Screening crystals of space group Pm for a target mean nearest-neighbour distance

The target is a mean nearest-neighbour distance of 2.5750 Å within 0.0300 Å. Candidates are 16 crystals of space group Pm, calculated successively with PBE in VASP.

Known values of mean atomic mass for all candidates are given below.

| candidate | mean atomic mass (u) |
|---|---|
| In3BSb4 | 105 |
| TiPd2PtSi4 | 71 |
| La3YO6 | 60 |
| Zn2CdCuO4 | 46 |
| HfSiGe3SnAs8 | 82 |
| Pd2Pt2Si3Ge | 95 |
| AlGaSbN | 58 |
| Al2In2CdHgO8 | 52 |
| TaNb3P4 | 73 |
| Si3Ge2SnC2 | 47 |
| GaInSbP | 84 |
| ZrHf2TiSi4 | 76 |
| Al2Ga3InN6 | 38 |
| Ga4SbAs2N | 71 |
| Al4As3P | 45 |
| Sn2CN4 | 44 |

Earlier results show that crystals of space group Pm with a higher mean atomic mass mostly have a larger mean nearest-neighbour distance. The selection follows this trend.

We start with Sn2CN4, whose mean nearest-neighbour distance comes out as 1.7782 Å. The value is too low. In3BSb4, with a higher mean atomic mass (105 u), gives 2.5895 Å. After two runs, In3BSb4 gives 2.5895 Å and meets the target.